The aim is to find, among 10 crystals of three elements, one whose transverse speed of sound equals 3.47 km/s within 0.09 km/s. Candidates are calculated one at a time with PBEsol, using the unnamed code. The volume per atom of each candidate is known from earlier calculations and is listed below.

```json
[
  {"candidate": "Y3NbO7", "structure": "Cmcm", "volume per atom (Å³)": 12.80},
  {"candidate": "Li2ZrF6", "structure": "P-31m", "volume per atom (Å³)": 11.06},
  {"candidate": "WMoN2", "structure": "P-6m2", "volume per atom (Å³)": 10.00},
  {"candidate": "YIn3C3", "structure": "P6_3/mmc", "volume per atom (Å³)": 15.99},
  {"candidate": "Si3Sn3N8", "structure": "Cc", "volume per atom (Å³)": 13.37},
  {"candidate": "MoSiC2", "structure": "R3m", "volume per atom (Å³)": 11.47},
  {"candidate": "In4Sb3P", "structure": "P-43m", "volume per atom (Å³)": 32.14},
  {"candidate": "GaIn5Sb6", "structure": "P3m1", "volume per atom (Å³)": 33.63},
  {"candidate": "Pb2TeO5", "structure": "C2/m", "volume per atom (Å³)": 17.29},
  {"candidate": "ZnBe6Ni", "structure": "R-3m", "volume per atom (Å³)": 8.78}
]
```

Earlier results for crystals of three elements show that those with a larger volume per atom mostly have a lower transverse speed of sound. This guides the choice of candidates.

We start with Pb2TeO5, which gives 1.34 km/s. This is below the target, so a crystal with a smaller volume per atom is next: ZnBe6Ni, with 8.78 Å³. It gives 4.35 km/s. Drawing a straight line through the last two points gives a volume per atom of about 11.27 Å³ for the target. MoSiC2, with 11.47 Å³, is the nearest of those left and gives 4.28 km/s. This is above the target, so a crystal with a larger volume per atom is next: YIn3C3, with 15.99 Å³. It gives 3.42 km/s. With a result matching 3.47 km/s, this crystal is the one sought, identified after four runs.